The question for TiNiSi (Pnma) is this: at which thickness of a film with (001) faces does its density of states near the Fermi level come to 0.816 states/eV per atom, within 0.020 states/eV per atom? Calculations with PBE in GPAW will tell us. Here the choice is limited: a run can be performed at 3.5, 7, 10.5 and 14.1 Å, and at no other setting.

The first run, at 7 Å, gives 1.036 states/eV per atom. Since the result is too high and one point does not reveal the direction, we try 3.5 Å next and obtain 1.166 states/eV per atom.

The direction was wrong, so we move to the other side, to 10.5 Å, and find 0.829 states/eV per atom. This meets the target of 0.816 states/eV per atom within the tolerance, which brings the search to an end.

It is helpful to see the whole sequence at once, so the table below gives each run described above in the order in which it was carried out.

```
thickness (Å)  DOS within 0.2 eV of the Fermi level (states/eV per atom)
7                                                                  1.036
3.5                                                                1.166
10.5                                                               0.829
```